Exercise: adjusting the biaxial strain in the (0001) plane to set the minimum direct gap of GaInAsP (R3m)

For GaInAsP (R3m), which biaxial strain in the (0001) plane gives a minimum direct gap of 0.933 eV, to within 0.008 eV? Calculations with HSE06, run in VASP, will tell us. Each crystal structure was first relaxed with LDA, and the calculations were then performed on the relaxed structures. The set of available settings is limited to -2.4, -1.2, 0, +1.2 and +2.4 %.

We start at 0 %, which gives 0.867 eV. This is too low. With only one run it is not clear which way to go, so a second run is made at −1.2 %. It gives 0.916 eV. We are getting closer but have not yet reached the target. A run further on, at −2.4 %, gives 0.936 eV. The target of 0.933 eV is met within the tolerance, and the search ends here. Interpolated between the runs, the value of exactly 0.933 eV lies at about −2.22 %.